Which of 9 crystals of four elements has an effective hole mass of 1.227 mₑ, to within 0.050 mₑ? To answer this, the effective hole mass is calculated for individual candidates in turn, using LDA in Quantum ESPRESSO. Prior to these calculations, all structures were relaxed with rev-vdW-DF2.

Values of the band gap from earlier calculations are available for all candidates and are tabulated below.

\begin{tabular}{lr}
\hline
candidate & band gap (eV) \\
\hline
Mo4Te3Se4S (Pm) & 0.60 \\
SnPbSeS (Amm2) & 0.58 \\
WMo3Te4S4 (Pm) & 0.47 \\
Ge2BiSbTe5 (P3m1) & 0.37 \\
VPb3PO8 (R3m) & 3.02 \\
Ge4TeSe2S (Pm) & 0.50 \\
Ge4TeSeS2 (Pm) & 0.41 \\
Mo2TeSe2S (P3m1) & 0.56 \\
Sr2Pb2SO3 (Fmm2) & 0.58 \\
\hline
\end{tabular}

Earlier results for crystals of four elements show that those with a larger band gap mostly have a larger effective hole mass. This guides the choice of the next candidate. The search begins with Mo4Te3Se4S. Its effective hole mass is calculated as 1.334 mₑ. With the result too high, a candidate with a smaller band gap is selected, namely WMo3Te4S4 at 0.47 eV. It yields 1.224 mₑ. This is the crystal that was sought, and the search ends.